The question is at which biaxial strain in the (001) plane the band gap of AlB2PN2 (I-4m2) reaches 1.16 eV, within 0.01 eV. Calculations with PBE in VASP 6.6.1 answer it. No runs can be made at settings other than -2.4, -1.2, 0, +1.2 and +2.4 %.

Run 1: 0 %. Result: 1.07 eV. The value falls short of the target. One result does not fix the direction. A second run at +2.4 % yields 1.16 eV. The tolerance is met. The search concludes with two runs in total.